**Selecting from crystals of the Cu3Au type that contain molybdenum by lattice parameter a**

Target: a lattice parameter a of 3.90 Å, within 0.01 Å. Candidates: 8 crystals of the Cu3Au type that contain molybdenum. Method: PET-OMat-S in UPET 0.3.1, one candidate per run. We already know the mean atomic mass of all candidates. The table shows it.

```
candidate	mean atomic mass (u)
PtMo3	121
NiMo3	87
Ru3Mo	100
AlMo3	79
Co3Mo	68
Zn3Mo	73
Cd3Mo	108
AgMo3	99
```

Earlier results for crystals of the Cu3Au type that contain molybdenum show that a higher mean atomic mass mostly goes with a larger lattice parameter a. This guides the choice.

First, Co3Mo: the lattice parameter a is 3.58 Å. Below the target, the search moves to a higher mean atomic mass and takes Ru3Mo (100 u). This gives 3.85 Å. Linear estimate: a mean atomic mass of about 106 u. Nearest remaining candidate: Cd3Mo, at 108 u. Result: 4.24 Å. The search ended without a match. The results so far and the search rule place the wanted mean atomic mass between 100 u and 108 u. No untried candidate falls in that range. The closest result was that of Ru3Mo, at 3.85 Å.